Using rev-vdW-DF2 in CP2K 2026.2, we calculate the mean nearest-neighbour distance of 13 crystals of two elements one at a time until we find one at 2.467 Å, within 0.040 Å. For each candidate we already know the mean atomic mass, as shown below.

\begin{tabular}{lrr}
\hline
candidate & structure & mean atomic mass (u) \\
\hline
TaAl2 & I4/mmm & 78.30 \\
BaAl2 & cubic Laves & 63.76 \\
GeTe & Pnma & 100.11 \\
CoB & Cmcm & 34.87 \\
CO2 & I-42d & 14.67 \\
ZrH & P4\_2/mmc & 46.12 \\
NiCu2 & I4/mmm & 61.93 \\
Sn4P3 & R-3m & 81.11 \\
SnC & zinc blende & 65.36 \\
IrPb & NiAs type & 199.71 \\
YAl2 & cubic Laves & 47.62 \\
Pd2Si & P-62m & 80.31 \\
RuSb2 & Pnnm & 114.86 \\
\hline
\end{tabular}

A useful guide comes from earlier results for crystals of two elements: where the mean atomic mass is higher, the mean nearest-neighbour distance is mostly larger as well.

For the first candidate, CoB, the result is 1.951 Å. Since the value is too low, we picked Pd2Si, which has a higher mean atomic mass of 80.31 u. The result is 2.485 Å. The result lies close enough to 2.467 Å, which makes this crystal the one we wanted. The search ended after two runs.